Question: at which biaxial strain in its plane does the minimum direct gap of NaBiCl4 (single layer) reach 2.942 eV, within 0.009 eV? I answer it with PBEsol calculations in GPAW 26.7.0. I can only run the calculations at 0, +1, +2 and +4 %.

At 0 % the first run gives 2.976 eV.
The first run already sat at an end of the available settings and gave a value that is too high. Only one direction is left to try. I took +1 %, which gives 2.937 eV.
The result matches the target of 2.942 eV closely enough, so I end the search.
By interpolation between runs, I put the exact crossing of 2.942 eV at about +0.87 %.